The aim was a band gap of 0.657 eV for Y2MoGeS8 (I-4m2), within 0.005 eV, by adjusting the biaxial strain in the (001) plane. All runs were PBEsol calculations in GPAW 26.7.0. The set-up only allows runs at -3, -2, -1 and 0 %, so I can't check any intermediate values.

I started at 0 %, which gave 0.679 eV. The first run used a setting at one end of the range, and its result was too high. That leaves only the settings on one side, so I tried -2 % next, which gave 0.623 eV. A straight line through the last two runs reaches the target at about -0.8 %. The nearest available setting is -1 %, which gave 0.654 eV. That falls within the tolerance, so no further runs were needed.